For KLaZr2O6 (Pmm2), the aim is a mean nearest-neighbour distance of 2.166 Å, within 0.001 Å. The pressure is varied, and each setting is calculated with PBEsol in GPAW 26.7.0. Calculations are available only at 0, 2, 4, 6 and 8 GPa.

The first setting tried is 2 GPa. It gives 2.170 Å. The value so far is too high. It is known that pressure usually brings the atoms closer together. The next run therefore uses 6 GPa, which gives 2.163 Å. The last two runs define a straight line that meets the target at roughly 4.3 GPa. The setting 4 GPa lies closest to this. It gives 2.166 Å. This meets the target of 2.166 Å within the tolerance. Three runs were needed in total.